For VSnSe2S2 (Pm), the biaxial strain in the (100) plane was sought at which the calculated volume per atom equals 21.943 Å³ within 0.040 Å³. All runs used rev-vdW-DF2 in VASP. At 0, +1.5, +3 and +4.5 %, and at no other setting, runs could be performed.

Starting at +4.5 %, the calculation yields 22.724 Å³.
The value obtained so far is too high. Since stretching a crystal usually gives it more volume, the next run uses +3 %, which gives 22.490 Å³.
The linear estimate based on the last two runs is about -0.5 %. Running at the nearest available setting, 0 %, yields 21.942 Å³.
This lies within the tolerance, so the search ends here.